To find which of 11 crystals that contain gallium has an effective electron mass of 0.139 mₑ within 0.010 mₑ, I calculated the effective electron mass for one candidate at a time with PBE in GPAW. Before these calculations, the structures had been relaxed with a different method, PBE+D3(BJ).

Earlier calculations give the following minimum direct gaps for the candidates:

```
candidate   structure  minimum direct gap (eV)
GaIn3Se3S        P3m1                     0.40
Ga3InSe3S        P3m1                     0.56
GaInSe2           R3m                     0.34
GaInS2          P-3m1                     1.00
Ga2InSe2S          Cm                     0.79
GaInSeS           R3m                     0.77
Ga4Se3S          P3m1                     0.99
GaS               R3m                     1.64
ScGaO3           P3m1                     1.76
Ga3InSe2S2         Pm                     0.97
GaAgH4O4         P2/m                     1.04
```

What helps in picking candidates is that, for crystals that contain gallium, earlier results mostly pair a larger minimum direct gap with a larger effective electron mass.

First up is GaInSeS, with an effective electron mass of 0.122 mₑ.

To bring the value up, the next candidate needs a larger minimum direct gap. That is Ga2InSe2S, with 0.79 eV, which gives 0.121 mₑ.

That goes against the rule of thumb: Ga2InSe2S is further from the target, so the minimum direct gap alone doesn't decide it. To bring the value up, the next candidate needs a larger minimum direct gap. That is Ga3InSe2S2, with 0.97 eV, which gives 0.142 mₑ.

So this crystal is the one, found after three runs.